Among 13 bismuth-doped crystals, a crystal with a substitution energy of 3.72 eV, within 0.10 eV, is sought. The candidates are calculated individually with r2SCAN in the unnamed code. Earlier calculations provide the distance to the site's neighbours for every candidate, as given in the following table.

| candidate | crystal structure | defect | mean distance to neighbours (Å) |
|---|---|---|---|
| Zn2Sn2Sb3As | C2 | Bi-doped, cell of 32 atoms | 2.822 |
| Si5Ge3Sn6 | Cm | Bi-doped, cell of 28 atoms | 2.881 |
| La3SnO3 | C2/m | Bi-doped, cell of 28 atoms | 3.864 |
| Sb4Te4SeS | P1 | Bi-doped, cell of 30 atoms | 3.034 |
| CdSe | zinc blende | Bi-doped, cell of 32 atoms | 2.848 |
| Si3Ge2SnC2 | P3m1 | Bi-doped, cell of 32 atoms | 2.564 |
| Mg2InCuS4 | I-42m | Bi-doped, cell of 32 atoms | 2.738 |
| SiB3 | Imma | Bi-doped, cell of 64 atoms | 2.207 |
| ThRh2Si2 | I4/mmm | Bi-doped, cell of 25 atoms | 2.699 |
| ZrSiO4 | I4_1/amd | Bi-doped, cell of 48 atoms | 2.031 |
| GeO2 | P3_121 | Bi-doped, cell of 27 atoms | 2.100 |
| Cu2ZnSnS4 | I-42m | Bi-doped, cell of 32 atoms | 2.670 |
| AgCSN | Pnnm | Bi-doped, cell of 32 atoms | 2.231 |

For bismuth-doped crystals, previous results indicate that the substitution energy is mostly lower where the distance to the site's neighbours is larger. The choice of candidates is guided accordingly.

The first result, for Bi-doped Si3Ge2SnC2, is 0.42 eV.

The last value being too low, Bi-doped ZrSiO4 follows, with a smaller distance to the site's neighbours of 2.031 Å. It returns 9.58 eV.

A linear estimate places the target at a distance to the site's neighbours of about 2.372 Å. The closest remaining choice, Bi-doped AgCSN with 2.231 Å, returns 2.09 eV.

The straight line through the two most recent results reaches the target near a distance to the site's neighbours of 2.187 Å. Bi-doped SiB3, with 2.207 Å, is the closest candidate left. Its result is 2.86 eV.

The value lies below the target. Moving to a smaller distance to the site's neighbours, the next choice is Bi-doped GeO2 (distance to the site's neighbours: 2.100 Å), with the result 3.65 eV.

This is the crystal that was sought, and the search ends here.